### Target volume per atom of Cr3Si (Pm-3n): scan over share of Cr replaced by Mo

The aim was to find the share of Cr replaced by Mo at which the volume per atom of Cr3Si (Pm-3n) reached 12.04 Å³, within 0.20 Å³. This was answered with PBE calculations in VASP. Runs were possible only at the following settings: 0, 33.3, 50, 83.3 and 100 %.

A first run at 100 % gave 14.79 Å³. After the first run at an extreme setting gave a value that was too high, the search was limited to settings on one side. The result for 50 % was 13.21 Å³.

From the last two runs, a linear estimate pointed to about 13 %. At 0 %, the nearest setting available, the result was 11.47 Å³. Since the target fell between the runs at 0 % and 50 %, 33.3 % was tried next and gave 12.67 Å³. The search stopped here with no setting inside the tolerance. The target, 12.04 Å³, lay between the results of the adjacent settings 0 % and 33.3 %, and neither was within the tolerance. Of the two, 0 % was closer, with 11.47 Å³. A straight line between the results met the target at about 16 %.